Search over thickness of a film with (110) faces for a target band gap in Sc2AlN3 (I4/mmm)

The aim here is to find the thickness of a film with (110) faces at which Sc2AlN3 (I4/mmm) has a band gap of 1.12 eV, within 0.02 eV. The band gap was calculated with PBE in FLEUR MaX-R8.1. Runs could be performed only at 4.4, 6.6, 8.8 and 11 Å.

At 6.6 Å, the first calculation yields 0.87 eV. The value is below the target. Since one run alone cannot tell us which way to go, we tried 8.8 Å next and obtained 0.77 eV.

Since the last step went the wrong way, the next setting is 4.4 Å, on the opposite side, giving 1.12 eV. With this, the target of 1.12 eV is met within the tolerance, and the search is finished after three runs.

Each run mentioned in the text appears in the table below, arranged in the order of calculation.

| thickness (Å) | band gap (eV) |
|---|---|
| 6.6 | 0.87 |
| 8.8 | 0.77 |
| 4.4 | 1.12 |